Goal: a volume per atom of 10.565 Å³, to within 0.500 Å³. The candidates are 12 crystals that contain scandium. PBEsol calculations in VASP are run for one at a time. The table lists the known mean atomic mass of each candidate:

| candidate | mean atomic mass (u) |
|---|---|
| Y2Sc2GaN5 (I4/mmm) | 40.75 |
| Sc2SbAs (P4/mmm) | 71.65 |
| Y2Sc3AlN6 (Cm) | 35.31 |
| YScGa2O6 (R3) | 36.93 |
| ScAlGa2O6 (R3) | 30.74 |
| Sc2Ga2InN5 (Immm) | 41.42 |
| Sc2GaInO6 (P-6m2) | 37.04 |
| ScGaAg2S4 (I-42m) | 57.33 |
| ScAlSb2 (P4/mmm) | 78.86 |
| YScGa2N4 (R-3m) | 41.17 |
| ScCo3Rh3P4 (Pm) | 59.49 |
| Sc3AlO6 (R3) | 25.78 |

Earlier results for crystals that contain scandium show a trend. Those with a higher mean atomic mass mostly have a larger volume per atom. This guides the choice. For ScCo3Rh3P4, the first candidate, the calculation gives 12.414 Å³. That is too high. So a crystal with a lower mean atomic mass comes next: ScGaAg2S4, whose mean atomic mass is 57.33 u. It gives 22.041 Å³. ScGaAg2S4 did not follow the trend. Its result lies further from the target. Clearly mean atomic mass is only part of the picture. The search goes on. Since the value is too high, the next candidate is Sc3AlO6, whose mean atomic mass is lower (25.78 u). Result: 10.737 Å³. Close enough. This is the crystal with a result near 10.565 Å³, and no more candidates are needed.